Using PBE in GPAW, we calculate the band gap of 10 crystals that contain cadmium one at a time until we find one that reaches 0.39 eV within 0.06 eV. Before these calculations were made, the crystal structures had been relaxed with a different method, PBEsol. To steer the search we use the mean atomic mass, which is already known for every candidate, as shown in the table below.

| candidate | structure | mean atomic mass (u) |
|---|---|---|
| Cd2SnTeSe2 | Imm2 | 104.8 |
| Cd2Sb2O7 | Fd-3m | 52.8 |
| Li4Cd2SiGeO8 | Pm | 30.1 |
| MgCdCu4Si2Se8 | Pm | 67.4 |
| AlCd2AgS4 | Pmn2_1 | 61.0 |
| Cd5HgTe5S | Cm | 119.4 |
| CdHgTeSe | Pmm2 | 129.9 |
| Cd4SeS3 | Pm | 78.1 |
| ScCd | CsCl type | 78.7 |
| MgZnCd2Te4 | P3m1 | 103.1 |

Earlier results for crystals that contain cadmium show that those with a higher mean atomic mass mostly have a smaller band gap, and this guides our choice among the candidates.

The first candidate is MgZnCd2Te4, and the calculation gives a band gap of 1.07 eV.

This is too high, so a crystal with a higher mean atomic mass is chosen next: Cd5HgTe5S, with a mean atomic mass of 119.4 u. It gives 0.40 eV.

This crystal thus meets the target of 0.39 eV within the tolerance, and the search is complete after two runs.